The aim is to identify the number of layers for which MoS2 (P6_3/mmc) exhibits a band gap of 0.959 eV within 0.020 eV. The calculations employ LDA as implemented in SIESTA 5.4.2. Prior to these calculations, all structures had been relaxed using rVV10. Calculations could be carried out only at 1, 2, 3 and 4 layers.

The first run, at 1 layer, gives 1.549 eV. A result that is too high at the outermost setting leaves only one direction open. The subsequent run therefore used 2 layers, for which the value was 1.107 eV. The last step went in the right direction but not far enough, so the next run is made further on, at 3 layers. It gives 1.002 eV. Moving further in the same direction, a run at 4 layers is performed, giving 0.962 eV. This meets the target: at 4 layers, the value is 0.962 eV, after four runs in total.